The aim is to find the strain along [010] under uniaxial stress at which WMo3 (Cmmm) has a volume per atom of 15.72 Å³, to within 0.01 Å³. The runs use EAM in LAMMPS. We can only run the calculations at -4.5, -3, -1.5 and 0 %.

The first run, at −1.5 %, gives 15.64 Å³.

Our value is too low, and stretching a crystal usually gives it more volume. The search therefore moves to 0 %, where we get 15.73 Å³. This is within the tolerance, so the search ends here.